## Picking out one of the crystals of space group F-43m that contain oxygen by its formation energy

The task: find, among 9 crystals of space group F-43m that contain oxygen, a crystal whose formation energy is -1.450 eV/atom, within 0.060 eV/atom. Each candidate gets its own r2SCAN+rVV10 calculation in the unnamed plane-wave code. We already know the mean nearest-neighbour distance of each candidate from previous calculations. The values are as follows.

| candidate | mean nearest-neighbour distance (Å) |
|---|---|
| ZnSO4 | 1.54 |
| SrCaZrSnO6 | 2.20 |
| BeSO4 | 1.48 |
| TiNi4SiO8 | 1.82 |
| Na4WMoO8 | 1.94 |
| BaSrZrSnO6 | 2.22 |
| SrZrSnPbO6 | 2.21 |
| HgSO4 | 1.59 |
| TiZn4SiO8 | 1.83 |

For crystals of space group F-43m that contain oxygen, earlier results link a larger mean nearest-neighbour distance to a lower formation energy in most cases. We let this steer the search.

We start with SrZrSnPbO6, whose formation energy comes out at -2.646 eV/atom.

Since the value lies below the target, we move to a smaller mean nearest-neighbour distance and take TiNi4SiO8, at 1.82 Å. It yields -2.068 eV/atom.

We need a higher value, so we choose ZnSO4, with a smaller mean nearest-neighbour distance of 1.54 Å. Its result is -1.491 eV/atom.

The result lies within the tolerance of the target, which makes this the crystal we seek.